Selection from crystals that contain silicon by band gap

To find which of 10 crystals that contain silicon reaches a band gap of 3.3 eV within 0.2 eV, the band gap is calculated for one candidate after another with HSE06 in the unnamed code. Before these calculations, all structures were relaxed with PBEsol.

Known values of mean atomic mass for the candidates:

| candidate | structure | mean atomic mass (u) |
|---|---|---|
| CdCu3SiSnO8 | R3m | 41.27 |
| Si2GeO6 | C222 | 24.98 |
| Si3Ge | Cm | 39.22 |
| Si3Ge5 | P-43m | 55.93 |
| Cd2Si2Sb3P | C2 | 84.66 |
| ZrSiC2 | P6_3mc | 35.83 |
| VMo2Si2N5 | R3m | 36.90 |
| Si7Ge | Cm | 33.65 |
| Fe6Si2B | P-62m | 44.67 |
| ZrHfSi2O8 | C222 | 37.82 |

Earlier results for crystals that contain silicon show that those with a higher mean atomic mass mostly have a smaller band gap. This guides the choice.

The first candidate is Fe6Si2B, with a calculated band gap of 0.0 eV. To bring the value up, Si7Ge is taken next, with a lower mean atomic mass of 33.65 u. It gives 1.1 eV. The result falls short of the target. Next is a crystal with a lower mean atomic mass, Si2GeO6 (24.98 u), which gives 6.5 eV. The search stops here with no match. For the mean atomic mass, the results so far and the search rule give a range of 24.98 u to 33.65 u, which contains no untried candidate. In total, three runs were made, and the closest was Si7Ge with 1.1 eV.